The goal is the pressure at which RbPbI2Br (Pmmm) has a lattice parameter b of 5.659 Å, to within 0.020 Å. Each run uses PBEsol in GPAW 26.7.0. The available settings are 0, 1.5, 3 and 6 GPa. No others can be computed.

The first run, at 3 GPa, gives 5.579 Å.

Current value: too low. Because pressure usually shortens the lattice parameters, we move to 0 GPa. Result: 5.766 Å.

A straight line through the last two runs reaches the target near 1.7 GPa. The nearest available setting is 1.5 GPa, which gives 5.659 Å.

This meets the target, 5.659 Å, within the tolerance. The search took three runs.

Below is every run so far, listed in order of execution.

| pressure (GPa) | b (Å) |
|---|---|
| 3 | 5.579 |
| 0 | 5.766 |
| 1.5 | 5.659 |